Strain along [0001] under uniaxial stress required for a given volume per atom of Te (P3_121)

Calculations with r2SCAN, carried out in the unnamed plane-wave code, are used to find the strain along [0001] under uniaxial stress that brings the volume per atom of Te (P3_121) to 36.351 Å³, within 0.010 Å³. The data cover the settings -1, -0.5, 0, +0.5 and +1 % and no others.

The first run, at 0 %, gives 36.448 Å³.

Too high, and with only one point the trend is unknown. A run at +1 % gives 36.349 Å³.

The search is complete after two runs, since the result lies within the tolerance.

For exactly 36.351 Å³, interpolating between runs gives a setting of about +0.980 %.